**Finding the share of Zr replaced by Hf that gives ZrC (rock salt) a desired Debye temperature**

At which share of Zr replaced by Hf does the Debye temperature of ZrC (rock salt) come to 653 K, within 7 K? We settle this by calculations with PET-OMAD-S in UPET. Calculations are available only at the following settings: 0, 25, 50, 75 and 100 %.

The first run, at 100 %, gives 503 K. The opening run was placed at the edge of the range of settings. Its result fell short of the target, which leaves only the settings on one side to explore. Moving to 75 % gives 523 K.

That moved in the right direction without reaching the target. A run further on, at 25 %, gives 591 K. The last step went the right way but not far enough, so we go on to 0 %, which gives 648 K. This is close enough to 653 K to end the search, which took four runs in total.